Among 14 crystals that contain phosphorus, we look for one whose transverse speed of sound is 3.6 km/s, allowing 0.1 km/s. Each candidate's transverse speed of sound is calculated in turn using PET-OMAD-S+D3(BJ) in UPET 0.3.1. Each candidate's mean atomic mass is known already. These values are listed below.

```
candidate    structure  mean atomic mass (u)
AlGaIn4P6         P3m1                 61.82
Zn2SiGeP4          I-4                 44.42
In5SbAs2P2       I-4m2                 90.77
In5As2P3          Imm2                 81.69
InPS4              I-4                 45.67
Ga4SbAs2P        P-42m                 72.68
GaInP2           P-4m2                 61.62
Ga5As2P3          Imm2                 59.14
AlB5P3N3            Cm                 18.00
In4As3P           Amm2                 89.38
Al5As2P3          Imm2                 37.77
In4GeP2Te        I-42m                 90.18
Ga4In4As3P5       Amm2                 69.86
ZnSiAsP            P-4                 49.84
```

For crystals that contain phosphorus, earlier results indicate that the mean atomic mass and the transverse speed of sound mostly move in opposite directions, with a higher mean atomic mass going with a lower transverse speed of sound. We let this guide the search.

Beginning with Ga4SbAs2P, we find a transverse speed of sound of 2.7 km/s. That is too low, so the next candidate should have a lower mean atomic mass: ZnSiAsP, with 49.84 u, which gives 3.3 km/s. The linear estimate from the last two results is a mean atomic mass of roughly 38.42 u. Among those left, Al5As2P3, at 37.77 u, is nearest, and its calculation gives 3.6 km/s. This crystal satisfies the target of 3.6 km/s, which ends the search.